For GeTe2O6 (P2_1/c), the strain along [001] under uniaxial stress is varied until the volume per atom is 14.78 Å³ within 0.01 Å³. Each run is a PBEsol calculation in VASP 6.6.1. Possible settings: 0, +1, +2 and +3 % only.

The first run, at +3 %, gives 14.84 Å³. Stretching a crystal usually gives it more volume. With the current value too high, that points to +1 %, which gives 14.74 Å³. The last two runs give a linear estimate of about +1.8 %. Nearest available: +2 %, with 14.79 Å³. Target reached within the tolerance after three runs, so no further runs are needed.